Tuning the minimum direct gap of PtSnS4 (C2/m) by biaxial strain in the (100) plane

Target: a minimum direct gap of 1.299 eV for PtSnS4 (C2/m), to within 0.010 eV. Variable: biaxial strain in the (100) plane. Calculations: r2SCAN, GPAW. The crystal structures were relaxed beforehand with PBE+D3(BJ). Calculations are available only at -2, -1, 0, +1 and +2 %.

The first run, at 0 %, gives 1.422 eV. Too high, and with a single point the direction is undetermined. A second run at -2 % yields 1.509 eV. A straight line through the last two results puts the target near +2.8 %. At +2 %, the nearest setting available, the value is 1.298 eV. The deviation from the target 1.299 eV is within the tolerance, so the search stops here.